# Searching crystals that contain lead for a crystal with a given effective hole mass

The search covers 13 crystals that contain lead and stops at one whose effective hole mass is 0.61 mₑ, within 0.03 mₑ. Calculations use GLLB-SC in GPAW, one candidate per run. A prior relaxation with r2SCAN provided the crystal structures for these calculations.

Earlier calculations provide the minimum direct gap for the candidates as follows.

```
candidate,minimum direct gap (eV)
PbTiO3 (cubic perovskite),3.1
HfTiPb2O6 (P4/mmm),3.2
SnPbCl2F2 (P4mm),5.1
Sn6Pb2Te2Se5S (Pm),1.5
CdPbSe2 (P-4m2),2.0
HgPbSe2 (P3m1),1.2
PbTe (P6_3/mmc),2.0
CsPbBrCl2 (P4/mmm),3.1
PbClF (P4/nmm),6.0
BePb2SeS2 (P3m1),2.3
SnPbO3 (Amm2),4.1
PbBrCl (Cmmm),4.7
TiPbSO2 (P4/mmm),0.7
```

Earlier results for crystals that contain lead show that those with a larger minimum direct gap mostly have a larger effective hole mass. The search uses this to choose the next candidate.

Calculation of TiPbSO2 comes first and gives 0.17 mₑ.

With the value too low, PbTiO3 follows, with a larger minimum direct gap of 3.1 eV. It yields 0.52 mₑ.

From the last two results, a linear estimate puts the target at about 3.7 eV in minimum direct gap. Among those left, SnPbO3 is nearest at 4.1 eV, and its result is 1.07 mₑ.

A straight line through the last two results puts the target at a minimum direct gap of about 3.3 eV. Of the remaining candidates, HfTiPb2O6 comes nearest, at 3.2 eV, and gives 0.59 mₑ.

The value meets the target 0.61 mₑ within the tolerance, so this crystal is the result of the search.